Aim: find the pressure at which ZrSi2GeO8 (C2/m) has a volume per atom of 9.35 Å³ (tolerance 0.01 Å³). Method: MS2, run in VASP. Only 0, 2, 4, 6 and 8 GPa can be run, and nothing else is available.

At 0 GPa the result is 9.43 Å³.

As the value is too high and pressure lowers the volume per atom, the search moves to 2 GPa. This gives 9.36 Å³. Inside the tolerance, so search finished. Total: two runs.